Search over 11 crystals of space group P4/mmm for a formation energy of −2.00 eV/atom within 0.10 eV/atom. Method: PBEsol in CP2K, one candidate per run. The table gives the known mean atomic mass for every candidate.

| candidate | mean atomic mass (u) |
|---|---|
| KLaTi2O6 | 37.0 |
| NbGaCd2O6 | 48.3 |
| Mg2ZrTiO6 | 28.4 |
| BaNb2PbO6 | 62.6 |
| ZrTi3N4 | 36.4 |
| NiCu2Pt | 95.2 |
| AlAgRe2 | 126.8 |
| LiInO2 | 38.4 |
| InAgRe2 | 148.8 |
| GaAgRe2 | 137.5 |
| CdSb | 117.1 |

In earlier results for crystals of space group P4/mmm, mean atomic masses and formation energies mostly rise together, a higher mean atomic mass going with a higher formation energy. This guides the choice. The first candidate is CdSb, with a formation energy of 0.13 eV/atom. Too high, hence NbGaCd2O6, with mean atomic mass 48.3 u, which is lower. It gives −1.67 eV/atom. A linear estimate places the target near a mean atomic mass of 35.7 u. Of the remaining candidates, ZrTi3N4 (36.4 u) is closest and yields −1.94 eV/atom. So this crystal is the one sought.